We search 10 crystals that contain zinc for an effective hole mass of 0.25 mₑ, within 0.04 mₑ. The calculations use PBE+D3 in CP2K. One candidate is done at a time. The geometries come from an earlier relaxation with PBEsol.

From earlier calculations, the minimum direct gap is known for every candidate. It is listed below.

```
candidate           minimum direct gap (eV)
Mg5Zn2O7 (C2/m)                       3.355
Zn2Cd4Se3S3 (P3m1)                    0.746
MgZn4CdS6 (C2)                        2.095
Zn2SiGeN4 (Pc)                        2.866
MgZn5O6 (P31m)                        1.152
Zn3CdO4 (Cm)                          0.356
ZnSiN2 (R3m)                          0.919
Zn4Si2GeSnN8 (P1)                     2.058
Zn2Cd2TeSe3 (Cm)                      0.384
Mg2ZnHg2Te5 (Cm)                      0.692
```

For crystals that contain zinc, a larger minimum direct gap mostly goes with a larger effective hole mass. We use this to pick the next candidate. MgZn5O6 is calculated first. It gives 0.59 mₑ. The result is above the target. So the next pick is Zn3CdO4, with a smaller minimum direct gap of 0.356 eV. It gives 0.26 mₑ. This crystal matches the target 0.25 mₑ. The search stops after two runs.